This page tracks a search for the biaxial strain in the plane normal to [001] that brings the volume per atom of SrTiO3 (cubic perovskite) to 12.50 Å³ within 0.03 Å³, with each run done in the unnamed code at the PBE level. The calculations can only be carried out at 0, +1.8, +2.4 and +3 %, so the answer has to come from among these settings.

A first run at 0 % comes out at 12.20 Å³. Our current value is too low. Physics points the way here: stretching a crystal usually gives it more volume. Following that, we moved to +1.8 % and obtained 12.51 Å³. The result is within the tolerance, which completes the search after two runs.